Our aim is a minimum direct gap of 1.13 eV for PtBrCl (Cc), within 0.01 eV, by choosing the biaxial strain in the (010) plane. We find the right setting through rev-vdW-DF2 calculations done with Quantum ESPRESSO 7.5. For this question, results are available only for 0, +0.5, +1 and +1.5 %.

The first run, at 0 %, gives 1.25 eV. Too high at the first, end-of-range setting. That leaves settings on one side only. The next, +0.5 %, gives 1.21 eV. Fitting a straight line to the last two points, we expect the target at roughly +1.50 %. The closest available choice, +1.5 %, yields 1.14 eV. That lies close enough to the target of 1.13 eV, and the search is complete after three runs.